**Which share of Ge replaced by C sets the Young's modulus of Si2GeSn (P31m) to a given value**

Question: at what share of Ge replaced by C does the Young's modulus of Si2GeSn (P31m) reach 120.83 GPa, within 4.00 GPa? I answered this with PET-MAD-S 1.6 calculations in UPET. There are no runs outside 0, 33.3, 66.7 and 100 %, so intermediate settings cannot be checked.

At 0 % the result is 100.16 GPa. Too low at the extreme setting means the remaining settings are all on one side. The next run uses 66.7 % and returns 146.50 GPa.

Fitting a line through the last two results puts the target near 30 %. I ran the nearest setting, 33.3 %: 122.06 GPa. This meets the target within the tolerance. Total: three runs.